A crystal with an electron affinity of 4.7 eV, within 0.1 eV, is sought among 15 films with (11-20) faces. One candidate at a time is calculated with RPBE in VASP 6.6.1. The geometries used here come from an earlier relaxation with PBE. We list the band gap of the candidates in the table below. The values are taken from earlier calculations.

| candidate | crystal structure | film | band gap (eV) |
|---|---|---|---|
| ScInN2(11-20) | – | 7 Å, Sc at the surface | 1.3 |
| GeTe(11-20) | R3m | 4.2 Å | 0.6 |
| YScIn2N4(11-20) | – | 7 Å, Y at the surface | 1.2 |
| Ga2SbAs(11-20) | R3m | 8.5 Å | 0.8 |
| GaAlSb2(11-20) | R3m | 8.8 Å | 0.8 |
| SiGe2Pb(11-20) | R3m | 4.2 Å | 0.4 |
| Cd2TeSe(11-20) | P3m1 | 6.8 Å | 1.7 |
| SrCaBr4(11-20) | R-3m | 7.8 Å | 3.6 |
| Ge3Sn(11-20) | R3m | 12.7 Å, H-capped | 0.3 |
| InBP2(11-20) | R3m | 3.7 Å | 1.2 |
| BeGeAs2(11-20) | R3m | 9.7 Å | 0.2 |
| GaAs(11-20) | wurtzite | 10.1 Å | 1.2 |
| SiGe2C(11-20) | P3m1 | 7.2 Å | 0.2 |
| AlInO3(11-20) | R3c | 10.4 Å | 1.8 |
| MgZnSeS(11-20) | P3m1 | 6.1 Å | 2.8 |

Among films with (11-20) faces, a larger band gap mostly goes with a smaller electron affinity. This is known from earlier results. We use it to choose the next candidate.

Candidate 1 is YScIn2N4(11-20). Its electron affinity is 2.8 eV.

The result is below the target. A smaller band gap is chosen next: BeGeAs2(11-20), with 0.2 eV, which gives 4.7 eV.

This crystal meets the target within the tolerance. The search is complete.